Among 15 zinc vacancies, which one comes to a defect formation energy of 3.86 eV, within 0.20 eV? To find out, PBE calculations are run in VASP, one crystal at a time.

The table below collects the outward shift of the neighbours for every candidate, as found in earlier calculations.

```
candidate,crystal structure,defect,mean outward shift of neighbours (Å)
MgZn5O6,R3,"Zn vacancy (site 3 of 3), cell of 23 atoms",0.232
MnZn3,P4/mmm,"Zn vacancy (site 2 of 2), cell of 31 atoms",-0.039
MgZn4CdO6,P3m1,"Zn vacancy (site 2 of 4), cell of 35 atoms",0.359
ZnCdO2,Cm,"Zn vacancy (site 3 of 3), cell of 35 atoms",0.457
Zn4CdS5,R3m,"Zn vacancy (site 4 of 4), cell of 29 atoms",0.011
ZnO,wurtzite,"Zn vacancy, cell of 35 atoms",0.217
MgZn2O3,P3m1,"Zn vacancy (site 2 of 4), cell of 35 atoms",0.295
ZnSiN2,R3m,"Zn vacancy, cell of 27 atoms",-0.024
ZnCd2TeSeS,Pmm2,"Zn vacancy (next to 2 S and 2 Te), cell of 23 atoms",-0.081
Zn3Cd3Se2S4,P3m1,"Zn vacancy (next to 1 S and 3 Se), cell of 35 atoms",-0.039
ZnCr2Se4,spinel,"Zn vacancy, cell of 27 atoms",-0.045
Zn2Cd2TeS3,Pmm2,"Zn vacancy (next to 2 S and 2 Te), cell of 31 atoms",-0.100
MgZn3HgS5,R3m,"Zn vacancy (site 2 of 3), cell of 29 atoms",0.074
Zn5Se4S,R3m,"Zn vacancy (site 5 of 5), cell of 29 atoms",-0.124
Zn2SeS,P3m1,"Zn vacancy (site 2 of 6), cell of 35 atoms",0.033
```

For zinc vacancies, earlier results suggest that outward shift of the neighbours and defect formation energy rise together: a larger outward shift of the neighbours usually means a higher defect formation energy. This is how the candidates are chosen.

1. Candidate 1 is the Zn vacancy in MgZn2O3. The calculation gives 5.40 eV.
2. Too high, so a smaller outward shift of the neighbours is wanted next. The Zn vacancy in MgZn3HgS5, with 0.074 Å, gives 4.12 eV.
3. From the last two results, a straight line meets the target at an outward shift of the neighbours of roughly 0.029 Å. Among those left, the Zn vacancy in Zn2SeS is nearest with 0.033 Å, and its result is 3.88 eV.

That matches the target 3.86 eV within the tolerance, and the search ends after three runs.